This workflow looks for the biaxial strain in the (110) plane that brings the band gap of Ba2TiSnO6 (P4/mmm) to 2.975 eV, allowing a deviation of 0.020 eV, and answers the question with r2SCAN calculations in VASP. No runs can be made between the listed settings, which are -2, -1, 0, +1 and +2 %.

Starting at -2 %, the workflow obtains 3.112 eV.

With the starting setting at the edge of what is available and its result above the target, the search can only proceed in one direction. It moves to 0 %, where the calculation returns 2.968 eV. At 0 %, the value of 2.968 eV satisfies the target, so the search stops here after two runs.